For a set of 11 crystals of space group C2/m, the task is to find one with a maximum zone-centre phonon frequency without LO shift of 329.73 cm⁻¹, within 10.00 cm⁻¹. Candidates are calculated one by one with SevenNet-0 in SevenNet. Values of volume per atom from earlier calculations are collected for all candidates in the following table.

| candidate | volume per atom (Å³) |
|---|---|
| GaInSb2 | 26.269 |
| Cr2GaAuO4 | 11.986 |
| Ta2NbAl9 | 16.019 |
| YInN2 | 13.994 |
| Zr4CN3 | 12.517 |
| Hf4CN3 | 11.886 |
| Zr3Hf2Ti2N7 | 11.388 |
| Sc5In2N7 | 11.857 |
| NbVSi4 | 13.913 |
| Ti4CN3 | 9.724 |
| Al2Ga2SiO8 | 10.216 |

Earlier results for crystals of space group C2/m show that those with a larger volume per atom mostly have a lower maximum zone-centre phonon frequency without LO shift. This was used to guide the choice of the next candidate.

The first calculation, for Cr2GaAuO4, gives 577.55 cm⁻¹.

This is too high, so a crystal with a larger volume per atom is next: Ta2NbAl9, whose volume per atom is 16.019 Å³. It gives 331.88 cm⁻¹.

This crystal is therefore the one the search was looking for.